# Finding the share of Hg replaced by Zn at which Cd4Hg2Se5S (Cm) reaches a target band gap

We wanted to find the share of Hg replaced by Zn at which the band gap of Cd4Hg2Se5S (Cm) came to 0.713 eV, within 0.030 eV, and answered this with PBE calculations in the unnamed plane-wave code. The available settings were 25, 50, 75 and 100 %, and no calculations were made between or beyond them.

At 50 %, the first calculation gave 0.381 eV. As the first value was too low and its trend unknown, a second run was made at 75 %, which gave 0.548 eV. A straight line through the last two runs reached the target at about 100 %. The nearest available setting was 100 %, which gave 0.720 eV. This was within the tolerance of the target, and the search ended after three runs.